# Finding the strain along [100] under uniaxial stress at which Ti2TaVSi4 (Pmmm) reaches a given mean nearest-neighbour distance

The mean nearest-neighbour distance of Ti2TaVSi4 (Pmmm) depends on the strain along [100] under uniaxial stress. We seek the setting that gives 2.5462 Å, within 0.0010 Å, using calculations with PBEsol in VASP. Runs may be carried out at -1.2, 0, +1.2 and +2.4 %, and at no other settings.

Starting at 0 %, we obtain 2.5374 Å. As the value found so far is too low and stretching a crystal usually moves its atoms apart, the search continues with +1.2 %. The result at this setting is 2.5428 Å.

Drawing a straight line through the two most recent points, we expect the target at roughly +2.0 %. The closest setting we can use is +2.4 %. It gives 2.5490 Å. The settings +1.2 % and +2.4 % are neighbours, and their results bracket the target of 2.5462 Å. Neither result, however, lies within the tolerance. The closer of the two is +2.4 %, with 2.5490 Å. A straight line between the two results reaches the target at about +1.9 %.